For Mo2TeSe3 (P3m1), which strain along [0001] under uniaxial stress brings the transverse strain to 0.122 %? We accept a result within 0.010 %. Calculations are done with PBE+D3(BJ), using GPAW. Only -1.5, -0.75, +0.75 and +1.5 % can be used as settings.

Starting at -0.75 % gives 0.056 %. We try -1.5 % next, because the value is too low and a crystal that is stretched in one direction usually shrinks across it. The run gives 0.120 %. The tolerance is met, and no further run is needed.